Sought: a crystal among 13 crystals that contain germanium with a mean nearest-neighbour distance of 1.932 Å, to within 0.030 Å. Calculations use PW91 in SIESTA, one candidate after another.

The table gives the mean atomic mass, already known, for every candidate.

| candidate | mean atomic mass (u) |
|---|---|
| Ni4Si3Ge (Pm) | 48.96 |
| Li4SiGeO6 (Cm) | 18.71 |
| Si2Ge (P3m1) | 42.93 |
| Si5Ge8Sn3 (Pmm2) | 67.35 |
| Si2Ge (P-3m1) | 42.93 |
| Ni2Pd2SiGe3 (Pm) | 72.03 |
| SrCa2Ga3Ge3H3 (R3) | 49.82 |
| Zr2Si3Ge (Amm2) | 56.56 |
| Co3NiSi3Ge (Pm) | 49.05 |
| Ti3GeO8 (Pmmm) | 28.69 |
| Ge6Se5S (C2/m) | 71.89 |
| ZrTiSiGe (P2_1) | 59.95 |
| Ti3Ni3Si2Ge (P-6) | 49.83 |

Earlier results for crystals that contain germanium link mean atomic mass and mean nearest-neighbour distance: where the mean atomic mass is higher, the mean nearest-neighbour distance is mostly larger. This rule guides the search. Calculated first, SrCa2Ga3Ge3H3 gives a mean nearest-neighbour distance of 2.124 Å. The result is too high. Next is Si2Ge (P3m1), whose mean atomic mass is lower at 42.93 u, and it gives 2.410 Å. Against expectation, the value for Si2Ge (P3m1) moves off target. Other factors besides mean atomic mass play a part, and the search goes on. Since the value is too high, Li4SiGeO6 follows, with its lower mean atomic mass of 18.71 u. The result is 1.781 Å. By a straight line through the last two results, the target lies at a mean atomic mass of roughly 24.52 u. Next is Ti3GeO8 (28.69 u), with a result of 1.949 Å. This crystal is the one that was looked for, so the search ends here.